**Search among crystals that contain copper for a given band gap**

Target: a band gap of 0.55 eV ± 0.06 eV. Candidates: 10 crystals that contain copper. Method: HSEsol, VASP 6.6.1, one candidate per run. The structures used here come from an earlier relaxation carried out with PBE+D3(BJ).

Already available for all candidates is the mean atomic mass, tabulated below.

```json
[
  {"candidate": "CuBiAsCl", "structure": "P3m1", "mean atomic mass (u)": 95.72},
  {"candidate": "CuCl", "structure": "wurtzite", "mean atomic mass (u)": 49.50},
  {"candidate": "CuTe2Cl", "structure": "P2_1/c", "mean atomic mass (u)": 88.55},
  {"candidate": "CuBiSbCl", "structure": "P3m1", "mean atomic mass (u)": 107.43},
  {"candidate": "LaCuBi2Se5", "structure": "P3m1", "mean atomic mass (u)": 112.81},
  {"candidate": "CuBiPCl", "structure": "P3m1", "mean atomic mass (u)": 84.74},
  {"candidate": "InCuBr4", "structure": "C2/m", "mean atomic mass (u)": 83.00},
  {"candidate": "CuTe2I", "structure": "P2_1/c", "mean atomic mass (u)": 111.41},
  {"candidate": "CuAgI2", "structure": "P2_1/m", "mean atomic mass (u)": 106.30},
  {"candidate": "CuCl", "structure": "I4_1/amd", "mean atomic mass (u)": 49.50}
]
```

The choice is guided by earlier results for crystals that contain copper: in most of them, a higher mean atomic mass is accompanied by a smaller band gap. The first candidate is InCuBr4, and its band gap comes out at 1.69 eV. This is too high, so a crystal with a higher mean atomic mass is taken next: LaCuBi2Se5, with 112.81 u. It gives 0.59 eV. The result matches the target of 0.55 eV, so this crystal is the one looked for, found after two runs.